This section records a search among 10 crystals that contain gallium for one with a transverse speed of sound of 2.538 km/s, within 0.070 km/s. Each candidate was calculated in turn with PBE in the unnamed plane-wave code. For all candidates, the mean atomic mass was known beforehand. It is listed here.

```
candidate   structure  mean atomic mass (u)
GaAlAs2         P-4m2                 61.64
GaAlSb2         P-4m2                 85.06
Ga3In2As5          C2                 81.34
GaIn2Sb2N        P3m1                 92.81
Sc2AlGaN4          Cm                 30.33
GaAlP2          P-4m2                 39.66
AlGaIn2O6          Pm                 42.23
Ga5InP6            Cm                 54.11
GaIn2SbAs2       P3m1                 95.16
AlGa3P4         P-4m2                 45.01
```

I relied on a trend seen in earlier results for crystals that contain gallium: where the mean atomic mass is higher, the transverse speed of sound mostly falls. My first calculation was for GaIn2Sb2N. The result is 1.851 km/s. Since the result is too low, the next candidate has a lower mean atomic mass. I chose Ga3In2As5 (81.34 u), which gives 2.503 km/s. After two runs, Ga3In2As5 meets the target with 2.503 km/s.